Target: an ionisation energy of 4.92 eV, within 0.04 eV, among 12 films that contain arsenic. Candidates are calculated one at a time with vdW-DF-cx in SIESTA. The crystal structures were relaxed beforehand with PBEsol. The table below lists the band gap of every candidate, taken from earlier calculations.

```json
[
  {"candidate": "Al2AsP(11-20)", "crystal structure": "R3m", "film": "11.8 Å", "band gap (eV)": 1.060},
  {"candidate": "Al3As2P(11-20)", "crystal structure": "P3m1", "film": "9.9 Å", "band gap (eV)": 0.813},
  {"candidate": "Ga3AsP2(100)", "crystal structure": "Cmc2_1", "film": "5.8 Å", "band gap (eV)": 0.994},
  {"candidate": "Ga3AsPN(010)", "crystal structure": "Cm", "film": "3.7 Å", "band gap (eV)": 2.064},
  {"candidate": "AlIn4As3P2(100)", "crystal structure": "I-4m2", "film": "8.4 Å", "band gap (eV)": 1.178},
  {"candidate": "GaInSbAs(11-20)", "crystal structure": "P3m1", "film": "4.3 Å", "band gap (eV)": 1.570},
  {"candidate": "NaZnAs(100)", "crystal structure": "P4/nmm", "film": "8.2 Å", "band gap (eV)": 0.412},
  {"candidate": "Al2Ga3SbAs4(11-20)", "crystal structure": "R3m", "film": "8.2 Å", "band gap (eV)": 0.947},
  {"candidate": "RhAsTe(001)", "crystal structure": "P2_13", "film": "6.2 Å", "band gap (eV)": 0.341},
  {"candidate": "Ga2BiAs(11-20)", "crystal structure": "R3m", "film": "8.5 Å", "band gap (eV)": 0.614},
  {"candidate": "GaIn3As4(010)", "crystal structure": "Cm", "film": "10.6 Å", "band gap (eV)": 0.835},
  {"candidate": "Ga4SbAs3(010)", "crystal structure": "Cm", "film": "10.2 Å", "band gap (eV)": 1.109}
]
```

Guide for the choice: in earlier results on films that contain arsenic, those with a larger band gap mostly had a higher ionisation energy.

AlIn4As3P2(100) is calculated first: 5.06 eV.

A candidate with a smaller band gap should bring the value down. The next one is Ga4SbAs3(010), whose band gap is 1.109 eV, and it gives 4.88 eV.

This is the crystal that was sought. The search ends.